Search for the share of Ba replaced by Cd that gives BaO (rock salt) a target bulk modulus

The share of Ba replaced by Cd is to be found at which BaO (rock salt) has a bulk modulus of 122.3 GPa, within 3.0 GPa. Calculations are done with MACE-MPA-0 in MACE. Runs are restricted to the settings 0, 25, 50, 75 and 100 %.

A first run at 75 % gives 108.7 GPa.

This is too low. With one run, the direction is not yet known, so a second run is made at 100 %, giving 122.9 GPa.

The target of 122.3 GPa is met within the tolerance. The search is complete after two runs.